Our task is to find, among 15 crystals that contain selenium, a crystal whose band gap is 0.978 eV, within 0.100 eV. Each candidate is calculated in turn with HSE06, using PySCF. The atomic positions and cell shapes come from an earlier relaxation with PBE. We start from the mean atomic mass of the candidates, known in advance and given in the following table.

\begin{tabular}{lrr}
\hline
candidate & structure & mean atomic mass (u) \\
\hline
Pb2TeSe & R-3m & 155.24 \\
Cd2PbSeS2 & P3m1 & 95.85 \\
Cd2TeSe & P-4m2 & 107.85 \\
CaSe & rock salt & 59.52 \\
ZnCdSe2 & P3m1 & 83.93 \\
Zn2TeSe & P3m1 & 84.33 \\
Ag2GePbSe4 & I-4 & 101.43 \\
Hg2PbSeS2 & P3m1 & 125.25 \\
InAuTeSe & P3m1 & 129.59 \\
Cd3HgSeS3 & Pm & 89.12 \\
Cd4SeS3 & Amm2 & 78.10 \\
Hg2Pb2Te3Se & Cm & 159.67 \\
Hg4TeSe2S & P3m1 & 140.00 \\
Ge3SnSe4 & Cmmm & 81.56 \\
Al2SeS & Pmn2\_1 & 41.25 \\
\hline
\end{tabular}

To choose the next candidate, we use a trend seen in earlier results for crystals that contain selenium: where the mean atomic mass is higher, the band gap is mostly smaller. Our first candidate, Cd2PbSeS2, has a band gap of 1.804 eV. This is too high, so we turn to a crystal with a higher mean atomic mass: InAuTeSe, whose mean atomic mass is 129.59 u. It gives 0.000 eV. The last two results, joined by a straight line, reach the target at a mean atomic mass of roughly 111.30 u. Cd2TeSe, with 107.85 u, is the nearest candidate left, and its result is 0.988 eV. This crystal meets the requirement, which completes the search.